We determine the biaxial strain in the (0001) plane at which the strain normal to the plane of Mo2TeSe3 (P3m1) reaches -0.4 % to within 0.1 %, using LDA calculations in Quantum ESPRESSO. The search is restricted to the discrete settings -1.5, -0.75, +0.75 and +1.5 %.

Starting at -0.75 %, we obtain 0.4 %. The present value is too high. Because a crystal that is stretched in a plane usually gets thinner across it, the appropriate next setting is +1.5 %, and this yields -0.7 %.

A linear estimate from the two latest runs gives approximately +0.89 %. Running at the nearest available setting, +0.75 %, yields -0.4 %. As this matches -0.4 % within the tolerance, the procedure is complete after three runs.